## A crystal with a set mean nearest-neighbour distance among crystals of space group C2/m

One at a time, 13 crystals of space group C2/m are calculated with rev-vdW-DF2 in VASP until one reaches a mean nearest-neighbour distance of 1.55 Å, within 0.04 Å. The candidates and their known mean atomic masses:

<table>
<tr><th>candidate</th><th>mean atomic mass (u)</th></tr>
<tr><td>Ti3Te2Se2S2</td><td>69</td></tr>
<tr><td>GePSe3</td><td>68</td></tr>
<tr><td>ScB3N4</td><td>17</td></tr>
<tr><td>Cd2Si2Te3S3</td><td>76</td></tr>
<tr><td>CoBiS3</td><td>73</td></tr>
<tr><td>GaInBr2Cl2</td><td>69</td></tr>
<tr><td>TaPt2Te6</td><td>149</td></tr>
<tr><td>ReMoTe4</td><td>132</td></tr>
<tr><td>Cu3GeO4</td><td>41</td></tr>
<tr><td>W2Se3S</td><td>106</td></tr>
<tr><td>HfMo2O8</td><td>45</td></tr>
<tr><td>Ga2NiS4</td><td>47</td></tr>
<tr><td>Sn3Se4S2</td><td>82</td></tr>
</table>

Among crystals of space group C2/m, earlier results link a higher mean atomic mass to a larger mean nearest-neighbour distance in most cases. The search uses this.

1. Candidate one is CoBiS3, at 2.32 Å.
2. The value exceeds the target, which points to a lower mean atomic mass. ScB3N4, with 17 u, gives 1.53 Å.

This crystal is the one sought, and the search ends.